### Finding a crystal with a given longitudinal speed of sound among crystals of three elements

Calculations with PET-MAD-S 1.6, run in UPET, are used here to find which of 14 crystals of three elements has a longitudinal speed of sound of 3.56 km/s, within a tolerance of 0.20 km/s, testing one candidate at a time.

Previous calculations have established the volume per atom of every candidate. These values are collected in the following table.

| candidate | volume per atom (Å³) |
|---|---|
| Ge2Pb5C3 (P3m1) | 23.869 |
| CaLa3Sn2 (P-3m1) | 31.486 |
| RbYS2 (R-3m) | 27.438 |
| Nb2RuMo (P4/mmm) | 16.339 |
| TaAgO3 (R-3c) | 12.034 |
| Ti2AlCu (P2_1/m) | 15.193 |
| Al7AsP6 (Cm) | 20.844 |
| Na3Ag5Se4 (P-43m) | 22.830 |
| TiNbSi4 (F222) | 14.208 |
| Zr4SiC3 (P6_3/mmc) | 14.768 |
| InWO4 (Cmmm) | 11.912 |
| K6CdCl8 (Fm-3m) | 32.152 |
| Nb4WSi5 (R-3m) | 16.586 |
| Sc2AlN3 (P-3m1) | 10.258 |

Previous results for crystals of three elements point to a pattern. Those with a larger volume per atom tend to have a lower longitudinal speed of sound, and this pattern steers the search.

Starting with RbYS2, we find a longitudinal speed of sound of 4.71 km/s. This is too high, so the next candidate should have a larger volume per atom: CaLa3Sn2, with 31.486 Å³. It gives 3.44 km/s. The calculation for CaLa3Sn2 gives 3.44 km/s, close enough to 3.56 km/s, and the search ends after two runs.